At which thickness of a film with (11-20) faces does AlAs (wurtzite) have a mean nearest-neighbour distance of 2.4312 Å, within 0.0006 Å? We answer this question with r2SCAN calculations in GPAW. Our runs are limited to the settings 6, 10, 14 and 18 Å.

The search starts at 6 Å, where the result is 2.4285 Å.

I start at one end of the range, and the result falls short. This leaves settings on one side only. With 10 Å, the value becomes 2.4313 Å.

The result falls within the tolerance, so no further run is needed.